The question is at which biaxial strain in the (001) plane the density of ZrNi2PdSi4 (Pm) reaches 6.163 g/cm³, within 0.004 g/cm³. I approached it with r2SCAN calculations in VASP. Runs are possible at 0, +1.5, +3 and +4.5 % and at no other settings.

At 0 %, the calculation gives 6.216 g/cm³.
At this point the result is too high. It is known that stretching a crystal usually lowers its density, so the search moves to +3 %. This gives 6.148 g/cm³.
Between 0 % and +3 % the target is crossed, so I chose +1.5 % within that interval. The result was 6.164 g/cm³.
The result is within the tolerance, which ends the search after three runs.
An interpolation between the runs places 6.163 g/cm³ itself near +1.59 %.